### Biaxial strain in the (001) plane required for a given density of Ti4Nb2C3N3 (Pm)

The target is a density of 6.09 g/cm³ ± 0.01 g/cm³ for Ti4Nb2C3N3 (Pm). The biaxial strain in the (001) plane is varied, and each setting is evaluated with SevenNet-l3i5 in SevenNet. No settings other than -0.8, 0, +0.8 and +1.6 % are accessible in the calculations.

The search was started at 0 %, where a value of 6.07 g/cm³ was obtained. Because stretching a crystal usually lowers its density, a result that is too low indicates on which side the next setting lies. −0.8 % was therefore run, giving 6.13 g/cm³. Between −0.8 % and 0 %, two adjacent settings, the target of 6.09 g/cm³ is crossed, but neither result is close enough to it. The nearest value is 6.07 g/cm³, for 0 %. By linear interpolation, the target would be reached at about −0.27 %.